Selecting a crystal by density among crystals of space group P4/mmm

We seek, among 12 crystals of space group P4/mmm, one whose density is 7.35 g/cm³ within 0.30 g/cm³, calculating the density of one candidate at a time with PBE in VASP 6.6.1.

Already available for all candidates is the mean atomic mass:

| candidate | mean atomic mass (u) |
|---|---|
| PtGe5 | 93 |
| K3Ta2H9 | 35 |
| Al2GaP2 | 37 |
| C3N | 13 |
| Li3S2 | 17 |
| ZrTa2N4 | 73 |
| TaF3 | 59 |
| SrCoN2 | 44 |
| RbCuS2 | 53 |
| LaNb2O2 | 71 |
| BaTlH5 | 50 |
| Ta2NbO2 | 97 |

In earlier results for crystals of space group P4/mmm, the density is mostly higher where the mean atomic mass is higher. This is used to select among the candidates. For Al2GaP2, the first candidate, the density is 2.83 g/cm³. Below the target, so the choice moves to a higher mean atomic mass. ZrTa2N4 (73 u) gives 10.19 g/cm³. The last two results, joined by a straight line, place the target near a mean atomic mass of 59 u. TaF3, with 59 u, comes nearest and gives 5.53 g/cm³. Estimate (straight line, last two results): mean atomic mass of 64 u. Remaining candidate closest to it: LaNb2O2, 71 u. Result: 7.51 g/cm³. This meets the target of 7.35 g/cm³, so the search ends with this crystal.